The aim here is to find the biaxial strain in the (001) plane at which the density of Pt5Se4 (P2_1/c) reaches 13.022 g/cm³ within 0.030 g/cm³, using PET-OMat-S calculations in UPET. Runs are available at -4.5, -3, -1.5 and 0 % and at no other settings, which means the setting in question can only be one of these.

Starting at 0 %, the calculation gives 12.442 g/cm³. It is known that stretching a crystal usually lowers its density. With the current value too low, this pointed the search toward −3 %, and the run there gave 12.818 g/cm³. From a straight line through the last two runs, the target should be reached at about −4.6 %. The next run is therefore made at −4.5 %, the nearest setting available, and gives 13.017 g/cm³. The result is within the tolerance of the target, which concludes the search.

The table below lists every run described above, in the order in which it was carried out.

```
strain (%)	density (g/cm³)
0	12.442
-3	12.818
-4.5	13.017
```